# Selecting a crystal by maximum zone-centre phonon frequency without LO shift from a set of crystals of space group P6_3/mmc

Consider 12 crystals of space group P6_3/mmc. Using PET-OMAD-S in UPET, we calculate the maximum zone-centre phonon frequency without LO shift candidate by candidate until one reaches 451.3 cm⁻¹ within 20.0 cm⁻¹.

For each candidate, the mean nearest-neighbour distance has been calculated before, and we gather these values in the table below.

| candidate | mean nearest-neighbour distance (Å) |
|---|---|
| BaHgAs | 3.0489 |
| Pt2Sb3 | 2.7712 |
| LiAlC | 2.1823 |
| YCuO2 | 1.9184 |
| Li3N | 2.0400 |
| PbSbS2 | 2.7370 |
| MoN | 2.1458 |
| KLiTe2 | 3.0170 |
| VPbS2 | 2.4821 |
| Na3P | 2.8712 |
| Pd2Si | 2.5155 |
| Hf4AlN3 | 2.3187 |

Earlier results for crystals of space group P6_3/mmc show that mean nearest-neighbour distance and maximum zone-centre phonon frequency without LO shift mostly move in opposite directions, so that a larger mean nearest-neighbour distance tends to go with a smaller value of maximum zone-centre phonon frequency without LO shift. We use this to guide the choice among the candidates. Beginning with LiAlC, we find 746.2 cm⁻¹. We are above the target and therefore move to a larger mean nearest-neighbour distance. For PbSbS2, at 2.7370 Å, we find 320.7 cm⁻¹. From a linear estimate through the last two results, the target should lie at a mean nearest-neighbour distance near 2.5667 Å. Of the candidates still open, Pd2Si at 2.5155 Å is nearest. It gives 335.9 cm⁻¹. This is too low, so we turn to a crystal with a smaller mean nearest-neighbour distance: Hf4AlN3, whose mean nearest-neighbour distance is 2.3187 Å. It gives 557.6 cm⁻¹. The straight line through the two latest results meets the target at a mean nearest-neighbour distance of about 2.4131 Å. Among the remaining crystals VPbS2, with 2.4821 Å, is closest, and its result is 450.9 cm⁻¹. We have therefore found the crystal we were looking for, after five runs in total.